Calculations with PBEsol in VASP 6.6.1 determine at which strain along [0001] under uniaxial stress the minimum direct gap of BaSrBrN (R3m) reaches 1.474 eV, to within 0.010 eV. Calculations are available only at -1.2, 0, +1.2 and +2.4 %.

At 0 %, the first run yields 1.495 eV.

This is too high, and a single run does not show which way to go. A second run at +2.4 % gives 1.587 eV.

That moved away from the target, so the search turns to -1.2 % on the other side, which gives 1.446 eV.

Between -1.2 % and 0 % the result crosses 1.474 eV, yet neither setting falls within tolerance. The nearer of the two is 0 %, giving 1.495 eV. Interpolating linearly between them gives about -0.5 % for the target.

Each run mentioned above appears in the table below, earliest first.

| strain (%) | minimum direct gap (eV) |
|---|---|
| 0 | 1.495 |
| 2.4 | 1.587 |
| -1.2 | 1.446 |